The aim was to find the biaxial strain in the (010) plane at which the band gap of WMo3S8 (Imm2) reached 0.699 eV within 0.010 eV. This was determined from LDA calculations in SIESTA 5.4.2. The geometries used here were taken from earlier relaxations with PBE+D3(BJ). The grid of settings comprised -1.2, 0, +1.2 and +2.4 % only.

The first run, at 0 %, gave 0.719 eV. A second run was needed to determine the direction, because the value was too high. At +1.2 % it gave 0.693 eV.

The result met the target of 0.699 eV within the tolerance, so no further runs were made. An interpolation of the results indicated that exactly 0.699 eV would be obtained at roughly +0.92 %.